Which biaxial strain in the (110) plane gives SiO2 (I-4) a band gap of 5.66 eV, within 0.01 eV, is determined here by calculations with PBE in ABINIT. Runs could be performed at -1.5, -0.75, 0, +0.75 and +1.5 % and at no other settings.

The first run, at 0 %, gives 5.62 eV. A second run at -1.5 % is needed, because the value is too low and one run does not reveal which way to move. It gives 5.71 eV.

A straight line through the last two runs reaches the target at about -0.67 %. The nearest available setting is -0.75 %, which gives 5.66 eV. The result falls within the tolerance, which concluded the search.

Below, each of the runs described in this section is listed in the order in which it was made.

```
strain (%),band gap (eV)
0,5.62
-1.5,5.71
-0.75,5.66
```